For a set of 14 crystals that contain oxygen, the task is to find one with a Young's modulus of 69 GPa, within 5 GPa. Candidates are calculated one by one with SevenNet-l3i5 in SevenNet 0.13.0.

The table below lists the formation energy of every candidate, taken from earlier calculations.

```
candidate,structure,formation energy (eV/atom)
Li2SnTeO6,R3,-1.55
BaSrZr2O6,P4/mmm,-3.21
Ca2AgO3,C2/m,-1.98
Ba3TiNb2O9,P-3m1,-2.88
Lu3AlO6,R-3,-3.52
BaRu2SnO6,P4/mmm,-1.26
LuScTi2O7,C2/c,-3.34
Mg2ZnCdO4,R3m,-1.90
Sr3Ti2NbO9,P4/mmm,-3.02
AuBiO3,Ama2,-0.69
LuScSi2O7,C2,-3.22
HfTiInCuO6,R3,-2.31
YAgO2,R-3m,-2.27
Ca3ZnO4,Pm-3m,-2.49
```

The choice was guided by earlier results for crystals that contain oxygen, among which those with a higher formation energy mostly have a lower Young's modulus.

LuScTi2O7 is calculated first, with a result of 119 GPa. The value lies above the target. The next candidate, HfTiInCuO6, has a higher formation energy of −2.31 eV/atom and gives 123 GPa. HfTiInCuO6 moves the result away from the target instead of closer, so other factors besides the formation energy matter. The search goes on. Since the value is too high, the next candidate is BaRu2SnO6, with a higher formation energy of −1.26 eV/atom. Its result is 132 GPa. The result of BaRu2SnO6 goes against the rule of thumb and lies further from the target, so the formation energy does not explain everything. The search continues. Since the value is too high, the next candidate is AuBiO3, with a higher formation energy of −0.69 eV/atom. Its result is 70 GPa. The search stopped here, since this crystal gives the required value within the tolerance.